Among 11 crystals of space group Cm that contain fluorine, we look for a band gap of 1.88 eV, within 0.10 eV. Calculations with PBE in VASP test the candidates one after another.

Each candidate has a known formation energy. These values come from earlier calculations and are listed below.

```
candidate   formation energy (eV/atom)
KMg2ScF8                         -3.46
BaMgI2F2                         -2.56
Al4As3F3                         -1.54
KScZn2F8                         -2.84
KScHg2F8                         -2.43
MgZnH3F                          -0.69
BaMgCl2F2                        -2.96
Mg2Zn2H5F3                       -1.08
Ba2Sn2N3F3                       -1.20
InTlBi2F8                        -2.19
BaMgBr2F2                        -2.80
```

For crystals of space group Cm that contain fluorine, earlier results help. When the formation energy is higher, the band gap is mostly smaller. The choice follows this trend.

The first candidate is BaMgCl2F2. Its band gap comes out at 5.26 eV. Above target, so the search turns to a higher formation energy. Mg2Zn2H5F3 has -1.08 eV/atom and gives 2.37 eV. The linear estimate is a formation energy of about -0.76 eV/atom. Nearest among the rest is MgZnH3F, with -0.69 eV/atom. Its result is 1.84 eV. Close enough. This is the crystal with a result near 1.88 eV, and no more candidates are needed.